Screening films that contain zinc for a given surface energy

Among 8 films that contain zinc, we look for a surface energy of 1.26 J/m² within 0.04 J/m², calculating one candidate after another with LDA in CP2K 2026.2. Known values of the mean nearest-neighbour distance, from earlier calculations, are as follows:

| candidate | crystal structure | film | mean nearest-neighbour distance (Å) |
|---|---|---|---|
| ZnO(110) | zinc blende | 8.0 Å | 1.9013 |
| ZnNi2Cu(110) | Heusler | 8.0 Å | 2.3933 |
| MgZnSeS(11-20) | P3m1 | 6.1 Å | 2.3435 |
| CdZnS2(11-20) | R3m | 7.9 Å | 2.3314 |
| CaZnBiF(100) | P4/nmm | 4.2 Å | 2.3981 |
| HgZnTe2(11-20) | R3m | 6.7 Å | 2.6269 |
| ZnS(10-10) | wurtzite | 9.8 Å | 2.2460 |
| ZnNiAs2Te2(100) | Pmn2_1 | 8.7 Å | 2.4181 |

Earlier results for films that contain zinc show that those with a larger mean nearest-neighbour distance mostly have a lower surface energy. This guides the choice of candidates. The calculation for ZnNiAs2Te2(100), the first candidate, yields a surface energy of 0.25 J/m². The value is short of the target, so we pick ZnS(10-10), whose mean nearest-neighbour distance is smaller at 2.2460 Å. The calculation gives 0.60 J/m². A straight line through the last two results puts the target at a mean nearest-neighbour distance of about 1.9215 Å. Of the remaining candidates, ZnO(110) comes nearest (1.9013 Å), and it gives 1.24 J/m². This is within the tolerance, so this crystal is the one sought.